The aim is the biaxial strain in the (001) plane that brings the band gap of MnNiP2S6 (C2) to 0.21 eV within 0.01 eV. The calculations use rev-vdW-DF2 in VASP. Calculations are available only at -2.4, -1.2, 0, +1.2 and +2.4 %.

At 0 %, the first calculation yields 0.24 eV.

Since the result exceeds the target and the direction of change is not yet known, a second run follows at +1.2 %, yielding 0.27 eV.

A straight line through the last two runs reaches the target at about −1.2 %. The nearest available setting, −1.2 %, gives 0.21 eV.

The result meets the target of 0.21 eV within the tolerance, ending the search after three runs.

The following table summarizes all runs in the order in which they were carried out.

\begin{tabular}{lr}
\hline
strain (\%) & band gap (eV) \\
\hline
0 & 0.24 \\
1.2 & 0.27 \\
-1.2 & 0.21 \\
\hline
\end{tabular}